Target: a volume per atom of 25.16 Å³, tolerance 0.20 Å³, among 10 crystals of four elements. The calculations use PBE+U in VASP and treat one candidate at a time.

The table gives the known mean atomic mass of each candidate.

| candidate | structure | mean atomic mass (u) |
|---|---|---|
| NaMn2InS4 | I-42m | 46.99 |
| GdTmFe2Ni8 | Pmm2 | 75.62 |
| BaMn2Ge2O7 | Cmcm | 42.04 |
| Li3Mn4NiO8 | C2/m | 26.70 |
| MgMn4CoO8 | F222 | 30.78 |
| Li2Fe2SeO6 | C2/m | 27.32 |
| Na2V3CoO8 | R3c | 27.55 |
| LiVSbO4 | P4_322 | 34.81 |
| Li2VOF5 | P3_1 | 19.53 |
| Na3FeP2O8 | C2/c | 22.48 |

For crystals of four elements, earlier results link a higher mean atomic mass to a larger volume per atom in most cases. The search uses this to pick candidates. We start with Li2Fe2SeO6. Its volume per atom comes out as 10.77 Å³. That is too low, so the next candidate has a higher mean atomic mass: NaMn2InS4, at 46.99 u. It gives 25.14 Å³. This crystal is the one the search looks for, and the search ends after two runs.